**Target formation energy in crystals that contain tellurium: a candidate search**

For 12 crystals that contain tellurium, the aim is to find one with a formation energy of -0.68 eV/atom (tolerance 0.04 eV/atom). The formation energy was obtained one candidate at a time, using PET-OMAD-S in UPET 0.3.1. For each candidate, the mean atomic mass is already available:

```
candidate            mean atomic mass (u)
Na2Nb3TeS6 (P-62m)                  53.72
LiScTeS (Pmm2)                      52.89
Cd4Hg4Te3Se4S (R3m)                123.92
Pt2RhTe6 (C2/m)                    139.85
Li2Nb3TeS6 (Amm2)                   51.05
Mg2BeHg2Te5 (R3m)                  109.68
Cd4Hg4TeSe4S3 (R3m)                111.98
MgTe (wurtzite)                     75.95
GeSn2Te2Se (P3m1)                  107.37
K8Te3Se (Pm-3m)                     64.55
InGe2Sb3Te4Se4 (Cm)                103.69
GeBi2Te3Se (Imm2)                  136.05
```

Previous results on crystals that contain tellurium were used as a guide. For these, a higher mean atomic mass has mostly been accompanied by a higher formation energy.

A first calculation for LiScTeS yields -1.35 eV/atom.

Too low a value is obtained, so the search moves to a higher mean atomic mass. InGe2Sb3Te4Se4, at 103.69 u, gives -0.12 eV/atom.

The linear estimate based on the last two points gives a mean atomic mass of about 80.56 u. Among the candidates not yet calculated, MgTe is closest at 75.95 u. It gives -0.83 eV/atom.

No crystal meeting the criterion was identified in three runs. The required mean atomic mass is estimated to lie between 75.95 u and 103.69 u, judging from the results obtained and the rule followed in the search. None of the candidates not yet computed has a value in that range. The best result was recorded for MgTe: -0.83 eV/atom.